# Tuning the band gap of AlGaCu2O4 (P-3m1) by biaxial strain in the (10-10) plane

Which biaxial strain in the (10-10) plane gives AlGaCu2O4 (P-3m1) a band gap of 1.27 eV, within 0.01 eV? This is determined with PBE in VASP. The settings open to calculation are -2.4, -1.6, -0.8 and 0 %, and no others.

The first run, at 0 %, gives 1.20 eV. Because the first run, at the end of the range, already came out too low, the search moves to the remaining side and continues with -1.6 %: 1.34 eV. Taking the last two runs as a straight line, the target falls at about -0.80 %. The closest setting available, -0.8 %, yields 1.27 eV. This is within the tolerance. The search is complete after three runs.